Among 12 point defects in crystals that contain indium, a crystal with a maximum gap near the Fermi level of 0.7 eV, within 0.1 eV, is sought. Calculations with r2SCAN+D3(BJ)-ATM in the unnamed code are carried out for one candidate after another. Listed below, for each candidate, is the distance to the site's neighbours as obtained in earlier calculations.

| candidate | crystal structure | defect | mean distance to neighbours (Å) |
|---|---|---|---|
| In6As5P | P3m1 | C-doped, cell of 48 atoms | 2.235 |
| InAg2BSe4 | I-4 | Bi-doped, cell of 32 atoms | 2.369 |
| In5AgSe4S4 | P-42m | Al-doped, cell of 28 atoms | 2.351 |
| GaInAsP | Cm | 11.1% Si | 2.476 |
| ScZnInO4 | R3m | Sn-doped, cell of 28 atoms | 2.145 |
| Al3InO6 | R3 | Ge-doped, cell of 40 atoms | 2.043 |
| In2Ge2O7 | C2/m | Si-doped, cell of 33 atoms | 1.634 |
| Al4GaInAs2P4 | C2 | S-doped, cell of 36 atoms | 2.485 |
| In2S3 | R-3c | Ga-doped, cell of 30 atoms | 2.503 |
| NbInO4 | P2/c | Ga-doped, cell of 24 atoms | 2.032 |
| CuInS2 | I-42d | Hf-doped, cell of 32 atoms | 2.422 |
| In4SeS3 | Pm | N-doped, cell of 32 atoms | 2.124 |

Among point defects in crystals that contain indium, a larger distance to the site's neighbours has mostly been found together with a smaller maximum gap near the Fermi level in earlier results, and the selection was guided accordingly.

The calculation for the first candidate, Si-doped In2Ge2O7, yields 3.0 eV. A crystal with a larger distance to the site's neighbours is required, as the last value is too high. Sn-doped ScZnInO4, whose distance to the site's neighbours is 2.145 Å, yields 2.0 eV. The last value lies above the target. Moving to a larger distance to the site's neighbours, Hf-doped CuInS2 (2.422 Å) is calculated, and 0.6 eV is obtained. The target 0.7 eV is thereby met, so this crystal was taken as the one looked for.